The aim is to find the thickness of a film with (100) faces at which the band gap of GeO2 (rutile) comes to 2.85 eV, within 0.03 eV, using r2SCAN calculations in the unnamed code. The accessible settings are limited to 4.4, 8.9, 13.3 and 17.7 Å, and no intermediate values can be run.

A first run at 8.9 Å yields 3.02 eV. This is too high, and one run does not show which way to go, so a second run is made at 17.7 Å. It gives 2.73 eV. The target lies between the results at 8.9 Å and 17.7 Å, so the next run is at 13.3 Å, between the two. It gives 2.83 eV. This meets the target of 2.85 eV within the tolerance, and no further runs are needed after three runs.